**Setting the shear strain between [1-100] and [0001] so that BN (wurtzite) has the required minimum direct gap**

Problem: at which shear strain between [1-100] and [0001] does the minimum direct gap of BN (wurtzite) reach 8.371 eV, to within 0.006 eV? This is answered by calculations with PW91 in ABINIT 10.8.3. All structures were first relaxed using PBEsol. The runs are restricted to 0, +1.5, +3 and +4.5 %, and no other settings are available.

At 0 % the result is 8.384 eV. The first run, at the outermost setting, gave a value that is too high. With that, the search can only move in one direction. Next comes +1.5 %, with a result of 8.369 eV. This falls within the tolerance, which ends the search. Interpolation between the runs puts the exact value of 8.371 eV at about +1.30 %.